At which biaxial strain in the (010) plane does the volume per atom of HfTi3O8 (Cmmm) reach 11.117 Å³, within 0.030 Å³? This section answers the question with PBEsol calculations in VASP 6.6.1. Calculations are available at -1.5, -0.75, 0, +0.75 and +1.5 % and at no other settings.

We start at -0.75 %. This gives 10.708 Å³.

We know that stretching a crystal usually gives it more volume. With the current value too low, this points to 0 % as the next setting, which gives 10.843 Å³.

From the last two runs, a linear estimate gives about +1.52 %. The run at +1.5 %, the nearest setting available, yields 11.116 Å³.

This is within the tolerance, so the search ends after three runs.

The table below lists all the runs described above, in the order in which they were carried out.

```
strain (%)  volume per atom (Å³)
-0.75                     10.708
0                         10.843
1.5                       11.116
```